A search over share of Mn replaced by Cr for the wanted volume per atom of Mn2Ga (I4/mmm)

Which share of Mn replaced by Cr brings the volume per atom of Mn2Ga (I4/mmm) to 11.414 Å³? We accept anything within 0.040 Å³. To find out, we run r2SCAN in VASP 6.6.1. The catch is that runs exist for 0, 25, 50, 75 and 100 % and for nothing in between.

Start with 50 %. The value comes out at 11.780 Å³. We are above the target. To learn which way to move, we run at 25 %. The result is 11.578 Å³. From a straight line through the last two runs, the target sits at roughly 5 %. Running at 0 %, the closest option, gives 11.396 Å³. That is close enough to the target. The search took three runs.